We wish to determine the thickness of a film with (110) faces that brings the electron affinity of CdS (zinc blende) to 3.657 eV, to within 0.020 eV. The calculations are made in VASP 6.6.1 with HSE06. The crystal structures used here had previously been relaxed with PBEsol. In the present case, a calculation can be run at 6.2, 8.2, 10.3 and 12.4 Å only.

A first calculation is made at 10.3 Å. The result is 3.925 eV.

Because the value is too high and one run gives no sense of direction, we make a second run, at 6.2 Å. This gives 3.653 eV.

With this result the target is met within the tolerance. In total the search required two runs.